The aim here is to find the pressure at which RuSn2 (I4/mcm) attains a density of 10.002 g/cm³, to within 0.070 g/cm³. The answer comes from calculations with PET-MAD-S 1.6, run in UPET 0.3.1. Calculations are available only at the following settings: 0, 5, 10, 15 and 20 GPa.

A first calculation at 0 GPa yields 9.604 g/cm³. It is well established that pressure raises the density. As the current result was too low, the setting 5 GPa was the sensible next choice, and it returned 9.999 g/cm³. The result falls within the tolerance, which concludes the search.